This section searches 10 crystals of four elements for a crystal with a volume per atom of 20.71 Å³, to within 0.50 Å³. Each candidate in turn is calculated in VASP with rev-vdW-DF2.

The table below lists the mean atomic mass of each candidate, which is already known.

| candidate | structure | mean atomic mass (u) |
|---|---|---|
| TiMoSe2S2 | P-6m2 | 61 |
| Nb2PtSe4S2 | P3m1 | 85 |
| Zr2Ge2SnC | P3m1 | 76 |
| ZrMo2SnS8 | P2 | 55 |
| TaPt2SnSe8 | P2/m | 110 |
| TiZn2GeO6 | R3 | 35 |
| Ga4Te2SeS | Cm | 81 |
| AlB4PN4 | Cm | 16 |
| SnPHO3 | Cc | 33 |
| HgGePN | P-6m2 | 80 |

Among crystals of four elements, a higher mean atomic mass has mostly gone together with a larger volume per atom in earlier results, and the search makes use of this. The search starts with TiZn2GeO6. Its volume per atom is 10.05 Å³. Being too low, the value points to a higher mean atomic mass. Accordingly, Nb2PtSe4S2 (85 u) is calculated next, giving 20.89 Å³. The crystal sought is therefore this one, found within the tolerance of the target after two runs.